We look for the shear strain between [100] and [001] that brings the mean nearest-neighbour distance of Ba2TiNbO6 (P4/mmm) to 2.1616 Å, with a tolerance of 0.0009 Å, using PBEsol calculations in VASP. Calculations can only be run at the following settings: 0, +1.8, +3.6 and +5.4 %.

A first run at 0 % yields 2.1737 Å. At the extreme setting the value is too high. With no setting further out to try, the search has to continue on the opposite side, and +3.6 % is the next candidate. Its result is 2.1644 Å. A linear estimate from the last two runs puts the target at about +4.7 %. The nearest setting we can use is +5.4 %, giving 2.1599 Å. Although 2.1616 Å falls between the results for +3.6 % and +5.4 %, neither is close enough, and there is no setting between them to try. We therefore report +5.4 %, at 2.1599 Å, as the closest. Interpolating linearly between the two suggests the target would be reached at about +4.7 %.